**Searching films that contain aluminium for a chosen band gap**

We look for a crystal with a band gap of 1.022 eV within 0.070 eV among 10 films that contain aluminium. Each candidate gets its own PBEsol calculation in VASP 6.6.1.

The table below lists the mean nearest-neighbour distance for each candidate, taken from earlier calculations.

```
candidate           crystal structure    film  mean nearest-neighbour distance (Å)
Al3Cu2Ag(110)                    P2/m   9.5 Å                                 2.45
Al2Ga2InAs5(11-20)                R3m   4.1 Å                                 2.42
Al2TeC(11-20)                     R3m   3.6 Å                                 2.06
Al2GaAs2P(11-20)                 P3m1   7.9 Å                                 2.39
AlN(110)                    rock salt  21.5 Å                                 1.99
AlAg(11-20)                      R-3m   8.8 Å                                 2.72
GaAl3N4(100)                   Pmn2_1   6.3 Å                                 1.83
Al2GaSb3(010)                    Imm2  13.1 Å                                 2.66
Al3Ni(010)                     P2_1/m   7.2 Å                                 2.45
Al4BSb5(100)                     Imm2   8.4 Å                                 2.50
```

To choose candidates, we use a trend from earlier results: among films that contain aluminium, a larger mean nearest-neighbour distance mostly comes with a smaller band gap.

First we compute Al2TeC(11-20) and find a band gap of 1.444 eV. That is too high, so we take a crystal with a larger mean nearest-neighbour distance: Al2GaAs2P(11-20), with 2.39 Å. It gives 1.055 eV. That matches the target 1.022 eV within the tolerance, and the search stops at this crystal after two runs.